**Searching crystals that contain lanthanum for a given effective electron mass**

This search looks for a crystal with an effective electron mass of 0.40 mₑ, within 0.04 mₑ, among 12 crystals that contain lanthanum. The effective electron mass is calculated with PBE in FLEUR MaX-R8.1, one candidate at a time.

The table below gives the known minimum direct gap of each candidate. The values are taken from earlier calculations.

| candidate | minimum direct gap (eV) |
|---|---|
| LaClO (P4/nmm) | 4.083 |
| La2YScO6 (P3m1) | 3.631 |
| LaScO3 (P3m1) | 3.652 |
| LaAl2BiO6 (R32) | 2.785 |
| LaLuAl2O6 (R32) | 4.942 |
| LaIO (P4/nmm) | 3.350 |
| LaYAl2O6 (R32) | 4.585 |
| KLaTi2O6 (Amm2) | 2.441 |
| LaSc2BiO6 (R32) | 1.885 |
| La2LuYO6 (P3m1) | 4.216 |
| La4Se3S2O2 (Amm2) | 0.977 |
| LaAl2BiO6 (R3) | 3.338 |

Earlier results cover crystals that contain lanthanum. They show that a larger minimum direct gap mostly comes with a larger effective electron mass. The workflow uses this to pick candidates.

LaLuAl2O6 is calculated first. It gives 1.86 mₑ. The result lies above the target. The search moves to a smaller minimum direct gap. The next candidate is La4Se3S2O2, with 0.977 eV. It yields 0.42 mₑ. The target of 0.40 mₑ is met by this crystal. The search stops after two runs.